The aim is a crystal among 14 crystals of space group C2 that contain oxygen whose band gap is 3.850 eV, within 0.200 eV. The band gap is obtained with HSE06 in VASP 6.6.1 for one candidate after another. All calculations use crystal structures relaxed previously with PBE. Known values of the mean atomic mass for all candidates are given below.

| candidate | mean atomic mass (u) |
|---|---|
| GeSnO4 | 42.56 |
| TiWBi2O8 | 64.80 |
| LuScSi2O7 | 35.28 |
| TiGe2O6 | 32.12 |
| HfSi2O6 | 36.74 |
| Cs2BiSbO4 | 82.57 |
| LiScBi2O7 | 52.90 |
| HfSn3O8 | 55.22 |
| Si3GeO8 | 23.74 |
| TiMoBi2O8 | 57.48 |
| Li2TaNbO6 | 38.37 |
| MgSc6HfO12 | 33.23 |
| LiTaNbAgO6 | 48.47 |
| Sc4SeS2O3 | 37.09 |

For crystals of space group C2 that contain oxygen, earlier results link the mean atomic mass to the band gap: where the mean atomic mass is higher, the band gap is mostly smaller. The choice of candidates follows this. For Cs2BiSbO4, the first candidate, the band gap comes out as 3.264 eV. This is too low, so a crystal with a lower mean atomic mass is next: TiMoBi2O8, at 57.48 u. It gives 2.801 eV. The result for TiMoBi2O8 moved away from the target, against the rule of thumb. So the mean atomic mass is not all that counts, and the search goes on. With the value too low, the next candidate is LiTaNbAgO6, with a lower mean atomic mass (48.47 u). It yields 3.865 eV. This crystal satisfies the target, and no further candidates are needed.